Biaxial strain in the (100) plane as a handle on the volume per atom of W3MoO12 (Pmm2)

The goal is to find the biaxial strain in the (100) plane at which the volume per atom for W3MoO12 (Pmm2) comes to 14.76 Å³, within 0.02 Å³. I ran MACE-MPA-0 calculations in MACE 0.3.16 at several settings. Only -0.75, 0, +0.75 and +1.5 % are available as settings for the runs, so intermediate values can't be checked directly.

Starting at 0 %, the result is 14.50 Å³.

The value so far is too low. Since stretching a crystal usually gives it more volume, the next setting to try is +1.5 %, which gave 14.76 Å³. Good enough, as it's inside the tolerance, and the search ends there.